Target: an electronic permittivity of 4.871, tolerance 0.040, among 11 crystals of space group Pm that contain nitrogen. The calculations use PBEsol in the unnamed plane-wave code and treat one candidate at a time. Each candidate already has a calculated minimum direct gap. The values are these:

```
candidate   minimum direct gap (eV)
YAl2GaN4                       2.66
Al5Ga3N8                       3.16
AlGaInB5N8                     2.55
ZrSi3Ge2N8                     2.54
Al2GaInN4                      1.64
HfSi4GeN8                      2.89
ZrSi4GeN8                      2.64
Al5B3N8                        3.79
Si5GeN8                        4.14
ScAl2GaN4                      3.32
Si4GeSnN8                      2.86
```

The choice follows a trend seen in earlier results for crystals of space group Pm that contain nitrogen. Those with a larger minimum direct gap mostly have a lower electronic permittivity.

We start with Si5GeN8. Its electronic permittivity comes out as 4.442. The result stays under the target. The next candidate, Al5Ga3N8, has a smaller minimum direct gap (3.16 eV) and gives 5.016. A straight line through the last two results puts the target at a minimum direct gap of about 3.41 eV. Of the remaining candidates, ScAl2GaN4 comes closest (3.32 eV) and gives 5.577. The result for ScAl2GaN4 breaks the expected trend and moves away from the target, so more than the minimum direct gap counts. Since the value is too high, we choose Al5B3N8, whose minimum direct gap is larger at 3.79 eV. Its result is 4.879. That is within the tolerance, so this crystal is the one sought. The search stops here.